### Finding the strain along [1-100] under uniaxial stress at which WS2 (R3m) has the required minimum direct gap

Calculations with LDA in VASP serve to determine the strain along [1-100] under uniaxial stress at which WS2 (R3m) reaches a minimum direct gap of 1.72 eV, within 0.01 eV. Relaxation of the structures had been done with rev-vdW-DF2 in advance. Calculations can be carried out only at the following settings: -1.2, 0, +1.2 and +2.4 %.

A first run at 0 % yields 1.87 eV.

To find the direction, a second run is made at +1.2 %, because the first value is too high. The result is 1.79 eV.

Next, a linear estimate through the last two runs gives about +2.2 %, so the run is made at +2.4 %, the nearest available. It gives 1.72 eV.

The search is complete, since this value is within the tolerance.